A target mean nearest-neighbour distance among crystals that contain silicon

Among 15 crystals that contain silicon, which one reaches a mean nearest-neighbour distance of 2.1005 Å within 0.0400 Å? The mean nearest-neighbour distance is calculated for a single candidate at a time, using r2SCAN in GPAW. The mean atomic mass needs no new calculation. The values for all candidates are these:

| candidate | mean atomic mass (u) |
|---|---|
| Si3SnC4 (P-43m) | 31.38 |
| HfTaSi (Ima2) | 129.17 |
| Rb2SiF6 (Fm-3m) | 34.78 |
| Ti3SiGe4 (P3m1) | 57.78 |
| Si7C (Amm2) | 26.08 |
| ZrTiMo2Si4 (Pmm2) | 55.42 |
| SiSnPb2Sb4 (I-4) | 131.03 |
| Si3Ge5 (P3m1) | 55.93 |
| NiSi2 (I4/mmm) | 38.29 |
| TiTaSi2 (Cmmm) | 71.25 |
| MgSi2B2 (Pnnm) | 20.42 |
| CdSiSbAs (I2_12_12_1) | 84.29 |
| HfWSiC (R3m) | 100.61 |
| Sr2Si (antifluorite) | 67.78 |
| SrPd2Si2 (I4/mmm) | 71.33 |

Earlier results for crystals that contain silicon show that those with a higher mean atomic mass mostly have a larger mean nearest-neighbour distance, and we use this to guide the choice.

Our first choice is SrPd2Si2. Its mean nearest-neighbour distance is 2.6484 Å. The result is above the target, so we pick a crystal with a lower mean atomic mass. MgSi2B2, at 20.42 u, gives 2.0890 Å. The value agrees with the target within the tolerance, and the search is complete after two runs.